The search seeks, among 10 crystals that contain tungsten, one with a formation energy of -0.279 eV/atom to within 0.030 eV/atom, calculating each candidate in turn with PET-MAD-S 1.6 in UPET.

Earlier calculations give the following volumes per atom for the candidates.

| candidate | volume per atom (Å³) |
|---|---|
| TaWSi2Ge2 (C2/m) | 14.67 |
| WSiGe (Cmme) | 14.20 |
| Nb2WMo3 (P3m1) | 16.49 |
| TiW (Pmmn) | 16.44 |
| TiWSi4 (C2/m) | 13.58 |
| NbWCN (Pmn2_1) | 10.75 |
| TiWPC (P-6m2) | 12.41 |
| NbAl6W2 (C222) | 15.60 |
| W4C3 (Cmmm) | 11.12 |
| WP (wurtzite) | 16.22 |

Candidates are selected according to a trend among crystals that contain tungsten: earlier results show that a larger volume per atom mostly goes with a higher formation energy.

The first candidate, WP, gives a formation energy of 0.166 eV/atom. Too high, so the search turns to a smaller volume per atom, choosing TiWSi4 (13.58 Å³), which gives -0.349 eV/atom. A straight line through the last two results puts the target at a volume per atom of about 13.94 Å³. Of those left, WSiGe comes nearest (14.20 Å³) and gives -0.065 eV/atom. The results so far and the search rule place the sought crystal at a volume per atom between 13.58 Å³ and 14.20 Å³, but none of the remaining candidates falls in this range. The closest result, -0.349 eV/atom, was obtained for TiWSi4.